# Matching a wanted lattice parameter a in Ti2TeSe3 (P3m1) by changing the share of Se replaced by S

You want to know what share of Se replaced by S brings the lattice parameter a of Ti2TeSe3 (P3m1) to 3.36 Å, give or take 0.01 Å. I find out with PBE+D3(BJ) in GPAW 26.7.0. The available runs cover 0, 33.3, 66.7 and 100 %, with nothing in between.

At 33.3 %, the first run comes out at 3.44 Å.

That is too high, and one run does not tell me which way to go, so I make a second run at 100 %. It gives 3.36 Å.

That is within the tolerance, and the search stops here.